This part of the report searches 11 films that contain palladium for one with a maximum atomic spin moment of 4.2 μB, within 0.1 μB, and the maximum atomic spin moment of each candidate is calculated in turn with PBEsol in SIESTA 5.4.2. From earlier calculations, the density of states near the Fermi level is available for every candidate, as shown in the following table.

| candidate | crystal structure | film | DOS within 0.2 eV of the Fermi level (states/eV per atom) |
|---|---|---|---|
| Co4Ni2Pd3(001) | – | 12 Å, Ni at the surface | 1.42 |
| SrFePdGe2(100) | I-4m2 | 8.5 Å | 0.64 |
| FeCoPd(110) | I4mm | 3.9 Å | 1.15 |
| Co5Pd2(110) | – | 9 Å, Pd at the surface | 1.08 |
| Mn2Co4Pd3(001) | – | 12 Å, Mn at the surface | 0.90 |
| FePd3(111) | Cu3Au type | 4.4 Å | 0.99 |
| FePd(10-10) | R-3m | 5.4 Å | 0.88 |
| Ni4Pd(001) | C2/m | 10.6 Å | 1.75 |
| Ni3Pd2(100) | C2/m | 11.0 Å | 1.63 |
| FePdSi4(11-20) | R-3m | 3.8 Å | 0.52 |
| MnPd(110) | CsCl type | 17.4 Å | 0.49 |

For films that contain palladium, earlier results indicate that a higher density of states near the Fermi level usually goes together with a smaller maximum atomic spin moment. This helped in deciding which candidate to try.

The first candidate is SrFePdGe2(100), whose maximum atomic spin moment comes out as 2.3 μB. This is too low, so the next candidate should have a lower density of states near the Fermi level: MnPd(110), with a density of states near the Fermi level of 0.49 states/eV per atom, which gives 4.3 μB. MnPd(110) meets the target with 4.3 μB, so the search ends after two runs.